### Screening crystals of three elements for a given Debye temperature

Among 16 crystals of three elements, which reaches a Debye temperature of 223.01 K to within 10.00 K? Calculations with VASP at the LAK level, one crystal at a time, decide it.

From earlier calculations, the candidates have the following volumes per atom:

```json
[
  {"candidate": "HfPtSi", "structure": "half-Heusler", "volume per atom (Å³)": 18.90},
  {"candidate": "SrTiO3", "structure": "cubic perovskite", "volume per atom (Å³)": 12.26},
  {"candidate": "Li2IBr", "structure": "P4/mmm", "volume per atom (Å³)": 24.98},
  {"candidate": "SrHfSe3", "structure": "cubic perovskite", "volume per atom (Å³)": 28.68},
  {"candidate": "HfPbO3", "structure": "cubic perovskite", "volume per atom (Å³)": 14.26},
  {"candidate": "Ca3SbAs", "structure": "Pmm2", "volume per atom (Å³)": 37.14},
  {"candidate": "Ba4Se3S", "structure": "Pm-3m", "volume per atom (Å³)": 36.89},
  {"candidate": "ZrSnO3", "structure": "cubic perovskite", "volume per atom (Å³)": 14.71},
  {"candidate": "Al3Sb2As", "structure": "P3m1", "volume per atom (Å³)": 28.30},
  {"candidate": "BaSnO3", "structure": "cubic perovskite", "volume per atom (Å³)": 14.46},
  {"candidate": "GaAlP2", "structure": "P-4m2", "volume per atom (Å³)": 20.89},
  {"candidate": "PbZrO3", "structure": "cubic perovskite", "volume per atom (Å³)": 14.74},
  {"candidate": "SrZrO3", "structure": "cubic perovskite", "volume per atom (Å³)": 14.56},
  {"candidate": "Al4AsP3", "structure": "P-43m", "volume per atom (Å³)": 21.41},
  {"candidate": "YGaN2", "structure": "P-4m2", "volume per atom (Å³)": 15.06},
  {"candidate": "Ca2TeSe", "structure": "P4/mmm", "volume per atom (Å³)": 30.18}
]
```

Earlier results for crystals of three elements show that those with a larger volume per atom mostly have a lower Debye temperature, which guides the choice.

For Ca2TeSe, the first candidate, the result is 303.30 K. Too high. Next is Ba4Se3S, with the larger volume per atom of 36.89 Å³, giving 226.21 K. Ba4Se3S reaches 226.21 K, which meets the target.